We searched for the biaxial strain in the (100) plane at which the mean nearest-neighbour distance of Zr2HfN3 (Immm) equals 2.260 Å to within 0.001 Å. All runs used PBEsol as implemented in the unnamed plane-wave code. The accessible settings are restricted to -1, 0, +1 and +2 %.

The initial run at 0 % resulted in 2.252 Å.

So far the result is too low. It is known that stretching a crystal usually moves its atoms apart. The search therefore moves to +1 %. There the value is 2.260 Å.

This lies within the tolerance of the target value. No further runs are needed.